Finding the pressure that gives Al3InN4 (P-43m) the wanted minimum direct gap

The aim here is to find the pressure at which Al3InN4 (P-43m) has a minimum direct gap of 2.57 eV, within 0.01 eV. The calculations use PBE in VASP. We only have calculations at 0, 1.5, 3 and 4.5 GPa, so those are the settings to choose from.

The search begins at 1.5 GPa, with a result of 2.46 eV.

This is too low. A single run can't tell us which way to move, so the next run is at 4.5 GPa, giving 2.57 eV. With 2.57 eV at 4.5 GPa, the target of 2.57 eV is met after two runs.